In this exercise we look for the strain along [11-20] under uniaxial stress at which TiTaW2 (P-3m1) has a density of 15.43 g/cm³, within 0.01 g/cm³. The calculations are done with PBEsol in VASP 6.6.1. We are restricted to the settings -1, 0, +1 and +2 %, and no other runs can be performed.

Our first run is made at 0 %, and it gives 15.38 g/cm³. At this stage the value is too low. It is known that stretching a crystal usually lowers its density, and so the setting -1 % should bring the value closer to the target. The run gives 15.42 g/cm³. This is within the tolerance of the target, so the search ends here.